We have 11 crystals of space group Pm and want one whose formation energy is -1.12 eV/atom, give or take 0.04 eV/atom. The formation energy is calculated with PBEsol in VASP, one candidate at a time. The table below collects the volume per atom of each candidate, taken from earlier calculations.

| candidate | volume per atom (Å³) |
|---|---|
| AlGaAsP | 21.51 |
| CoPtSi2 | 13.10 |
| Al6As4PN | 19.89 |
| Sc4AlIn3N8 | 11.38 |
| ZnCd2HgS4 | 23.48 |
| Si3GeSn2Sb8 | 30.34 |
| ZrTaSiGe | 16.64 |
| ZrWO5 | 13.70 |
| Al3Ga2B3N8 | 8.84 |
| Sc2AlGa4InAs8 | 24.78 |
| Ge4Te3Se | 25.38 |

Earlier results for crystals of space group Pm show that those with a larger volume per atom mostly have a higher formation energy. We use this to guide the choice.

The search opens with ZnCd2HgS4. Its formation energy is -0.54 eV/atom.

Too high. Going to a smaller volume per atom, we tried ZrTaSiGe (16.64 Å³) and got -0.60 eV/atom.

The value is too high, so we went for Sc4AlIn3N8, which has a smaller volume per atom of 11.38 Å³. It gives -1.09 eV/atom.

With that, we have found the crystal we wanted, and no further candidates need checking.